A wanted mean nearest-neighbour distance among crystals that contain niobium

Which of 10 crystals that contain niobium has a mean nearest-neighbour distance of 1.96 Å, within 0.03 Å? The mean nearest-neighbour distance is calculated with PBE in VASP 6.6.1, one candidate at a time. The table below gives the known mean atomic mass of each candidate.

```
candidate	structure	mean atomic mass (u)
HfTaNbC3	P-3m1	81
NbCu3S4	P-43m	51
NbGe2Sn	Pmm2	89
Ba3Nb2PbO9	P6_3/mmc	63
NbAsO4	Cmcm	39
Nb6ZnSn	Pm-3	93
NbBiO4	P2/c	61
NbNO	I4_1md	41
TaNb3C4	P-6m2	63
TaNbSe5	Pmn2_1	96
```

In previous results for crystals that contain niobium, the mean nearest-neighbour distance is mostly larger when the mean atomic mass is higher. That trend guides which candidate to try.

For NbAsO4, the first candidate, the result is 1.89 Å.

Too low, so a higher mean atomic mass is wanted next. NbNO, with 41 u, gives 1.94 Å.

Since this lies within the tolerance, the search ends with this crystal.